# Which of the crystals that contain germanium has the wanted band gap?

In this part we want to find which of 9 crystals that contain germanium has a band gap of 3.36 eV, within 0.10 eV. The band gap is calculated for one candidate at a time with rVV10 in VASP. Before these calculations, the crystal structures had been relaxed with PBEsol.

To guide the search, the table shows the known mean atomic mass of each candidate.

| candidate | structure | mean atomic mass (u) |
|---|---|---|
| VGeSn | Fdd2 | 81 |
| Ir4SiGe | P-6m2 | 145 |
| Mg2SiGeN4 | Pc | 26 |
| Si4GeSnN8 | Pm | 30 |
| SiGe | Cm | 50 |
| Si7Ge5 | Pmm2 | 47 |
| PdPtSiGe | Pm | 101 |
| Si6Ge7Sn | R3 | 57 |
| TaGe2 | P6_222 | 109 |

To pick candidates, we used a trend from earlier results for crystals that contain germanium. There, a higher mean atomic mass mostly comes with a smaller band gap.

For Si4GeSnN8, our first candidate, we get a band gap of 2.69 eV. This is lower than we want, so we went to Mg2SiGeN4, whose mean atomic mass of 26 u is lower. We get 3.37 eV. This crystal fits the target of 3.36 eV, and the search ends after two runs.